### Tuning the lattice parameter a of KLiTe2 (P6_3/mmc) by pressure

To establish the pressure at which the lattice parameter a of KLiTe2 (P6_3/mmc) equaled 4.7593 Å to within 0.0200 Å, a series of PW91 calculations was run in SIESTA 5.4.2. Only the settings 0, 1.5, 3 and 6 GPa were available for the calculations.

A first calculation was performed at 0 GPa and yielded 5.0338 Å.

The result was too high, so the next setting was taken on the side indicated by the relation that pressure usually shortens the lattice parameters. 3 GPa was then calculated, giving 4.7696 Å. The result was accordingly accepted as matching the target of 4.7593 Å, and the search was stopped.